The aim here is to find the pressure at which the band gap of Cs2InAgCl6 (Fm-3m) reaches 3.071 eV within 0.005 eV, using PBE0@PBE calculations in GPAW 26.7.0. Each structure entered these calculations after a prior relaxation with PBE. Runs are available at 0, 0.5, 1, 1.5 and 2 GPa and at no other settings, which means the setting in question can only be one of these.

The initial run is made at 2 GPa and gives 3.052 eV.
The first run sat at one end of the available settings, and its value came out too low. That left settings on one side only, so the search moved to 1.5 GPa, which gave 3.071 eV.
Since the value is within the tolerance, the search ends at this run, having used two runs in total.